Among 10 crystals of space group P-43m, one with a Young's modulus of 277.3 GPa is wanted. Results within 9.0 GPa count as a match. The Young's modulus comes from PBEsol calculations in GPAW, done for one candidate after another.

The table below lists the formation energy of each candidate. These values come from earlier calculations.

| candidate | formation energy (eV/atom) |
|---|---|
| Cs4SnS4 | −1.03 |
| Mg3CdO4 | −2.21 |
| Hf4Ni4GeSn3 | −0.70 |
| In4SbP3 | −0.15 |
| ZnCd3S4 | −0.68 |
| Ge5C3 | 0.60 |
| Nb4Co4Si3Ge | −0.67 |
| Si5C3 | 0.17 |
| Zr3SnC4 | 0.09 |
| B4SbAs3 | 0.11 |

Among crystals of space group P-43m, a higher formation energy mostly goes with a higher Young's modulus. This is known from earlier results. It helps us choose the next candidate. I started with Mg3CdO4. The calculation gives 99.9 GPa. This result is too low. So the next candidate should have a higher formation energy. I chose Hf4Ni4GeSn3, with a formation energy of −0.70 eV/atom. It gives 215.4 GPa. A linear estimate from the last two results gives a formation energy of about 0.11 eV/atom. The closest remaining candidate is B4SbAs3, at 0.11 eV/atom. Its result is 262.5 GPa. A straight line through the last two results puts the target at a formation energy of about 0.36 eV/atom. Of the remaining candidates, Si5C3 comes nearest, with 0.17 eV/atom. It gives 273.9 GPa. This crystal meets the target. No further candidates need to be checked.